We look for the biaxial strain in the (0001) plane at which Ga3Pt2 (P-3m1) has a product of resistivity and mean free path of 16.5 ×10⁻¹⁶ Ω m². A deviation of up to 0.1 ×10⁻¹⁶ Ω m² is accepted. Each run is a PBEsol calculation with VASP. Runs are only possible at -0.75, 0, +0.75 and +1.5 %.

Starting point: 0 %. This gives 17.0 ×10⁻¹⁶ Ω m². The result lies above the target. A second run at -0.75 % should show the direction. It gives 17.3 ×10⁻¹⁶ Ω m². Drawing a straight line through the last two results gives about +1.25 %. The next run is at +1.5 %, the nearest option. The result is 16.4 ×10⁻¹⁶ Ω m². That is close enough to 16.5 ×10⁻¹⁶ Ω m². We stop after three runs.